Using VASP 6.6.1 with PBEsol, runs at several values of the biaxial strain in its plane are made until the film height of ZrPtSn2Se8 (single layer) is within 0.005 Å of 3.160 Å. Runs are available only at the following settings: 0, +0.75, +1.5 and +2.25 %.

The first run, at +0.75 %, gives 3.204 Å.

The value is above the target, and a single run cannot tell the direction. A second run at +1.5 % gives 3.176 Å.

A linear estimate based on the last two runs suggests +1.93 %. Since +2.25 % is the nearest setting available, that is where the next run goes. It gives 3.149 Å.

Between +1.5 % and +2.25 % there is no available setting, and neither of them comes within the tolerance of the target. The target, 3.160 Å, still lies between their two results. The closer of the pair is +2.25 %, at 3.149 Å, and a straight-line estimate places the target at about +1.94 %.